Finding the biaxial strain in the (001) plane that gives HgSe (zinc blende) a chosen density

Which biaxial strain in the (001) plane gives HgSe (zinc blende) a density of 8.297 g/cm³? We accept any result within 0.006 g/cm³. To find out, we run LDA calculations in CP2K. Keep in mind that only a few settings are available. They are -1.2, 0, +1.2 and +2.4 %.

At 0 %, the first calculation yields 8.246 g/cm³.

The current value is too low. Here the physics helps, since stretching a crystal usually lowers its density. The next setting is therefore -1.2 %. It gives 8.295 g/cm³. This is within the tolerance. So the search stops here.